### Identifying which of the crystals that contain beryllium meets a set basal-plane thermal expansion coefficient at 300 K

This search looked for a crystal among 16 crystals that contain beryllium whose basal-plane thermal expansion coefficient at 300 K was 9.3 ×10⁻⁶/K to within 1.0 ×10⁻⁶/K. Each candidate was calculated separately with PBEsol in VASP 6.6.1.

The following values of bulk modulus, one per candidate, came from earlier calculations.

```
candidate  structure  bulk modulus (GPa)
Zn2BeS3         P3m1               83.49
BePd2         I4/mmm              193.99
CaBe2As2       P-3m1               74.96
MgBeSe2         P3m1               58.34
K4BeP2          R-3m               19.04
ZrBeSi      P6_3/mmc              146.64
BeF2          P3_121               18.18
LiBeAs        P4/nmm               56.55
HfBeSi      P6_3/mmc              155.28
ZnBeCdTe3       P3m1               48.67
BeTe        wurtzite               60.15
ZnBeS2           R3m               86.19
BeSO4            I-4               31.70
ZnBeTeSe         R3m               62.50
BeS         wurtzite               96.67
BeO         wurtzite              217.17
```

The choice was guided by earlier results for crystals that contain beryllium: in most of them, a higher bulk modulus came with a smaller basal-plane thermal expansion coefficient at 300 K.

Starting with BeO, the result was 4.5 ×10⁻⁶/K. To bring the value up toward the target, HfBeSi was taken next for its lower bulk modulus of 155.28 GPa. The result was 6.1 ×10⁻⁶/K. The last two results, joined by a straight line, suggested a bulk modulus of about 31.50 GPa. The next run was therefore for BeSO4, at 31.70 GPa, and gave 24.1 ×10⁻⁶/K. A straight line through the last two results gave about 133.31 GPa for the bulk modulus at the target. The candidate left closest to this was ZrBeSi, at 146.64 GPa, and it gave 6.0 ×10⁻⁶/K. Since the last result fell short of the target, BeS was tried next, as its bulk modulus of 96.67 GPa was lower. It gave 6.0 ×10⁻⁶/K. The value was too low. The search moved to a lower bulk modulus with CaBe2As2 (74.96 GPa), which gave 10.0 ×10⁻⁶/K. This crystal met the tolerance, and the search ended with it. In total, six runs were made.